This section finds, by HSE06+D3(BJ)-ATM calculations in the unnamed plane-wave code, the biaxial strain in the (001) plane at which the minimum direct gap of MgZn2Te3 (Imm2) comes within 0.010 eV of 2.510 eV. The crystal structures were relaxed beforehand with r2SCAN. Calculations are available only at 0, +1, +2 and +3 %.

Run 1: +2 %, result 2.327 eV. This is too low. The direction of the dependence is not yet known, so a second run is made at +3 %. It gives 2.238 eV. A straight line through the last two runs reaches the target at about -0.1 %. The nearest available setting is 0 %, which gives 2.513 eV. This meets the target: at 0 %, the value is 2.513 eV. The search took three runs.